This search covers 13 crystals of space group C2/m. The target is a Fermi velocity of 4.3 ×10⁵ m/s, within 0.2 ×10⁵ m/s. PBE calculations in VASP are run for one candidate at a time. The table below gives the mean nearest-neighbour distance of each candidate, taken from earlier calculations.

| candidate | mean nearest-neighbour distance (Å) |
|---|---|
| InCuSe2 | 2.642 |
| CoNi2Pd | 2.514 |
| LiNiO2 | 1.958 |
| Co2IrRu | 2.582 |
| Mg2PdPt | 2.722 |
| GaAuS2 | 2.513 |
| Na | 3.680 |
| Al2NiAg | 2.564 |
| CoRh | 2.546 |
| Co3Ru | 2.505 |
| PdPt | 2.773 |
| CoIr | 2.594 |
| FeNi3 | 2.497 |

For crystals of space group C2/m, earlier results link the mean nearest-neighbour distance and the Fermi velocity. Where the mean nearest-neighbour distance is larger, the Fermi velocity is mostly higher. This guides the selection.

The search begins with Co2IrRu, which gives a Fermi velocity of 3.3 ×10⁵ m/s.

This is too low. A crystal with a larger mean nearest-neighbour distance is next: Mg2PdPt, with 2.722 Å. It gives 7.2 ×10⁵ m/s.

The value is above the target. The next candidate needs a smaller mean nearest-neighbour distance. CoIr has 2.594 Å and gives 3.0 ×10⁵ m/s.

A straight line through the last two results puts the target at a mean nearest-neighbour distance of about 2.634 Å. Of the crystals left, InCuSe2 comes nearest with 2.642 Å, and it gives 4.4 ×10⁵ m/s.

This crystal fulfils the target of 4.3 ×10⁵ m/s. The search is complete.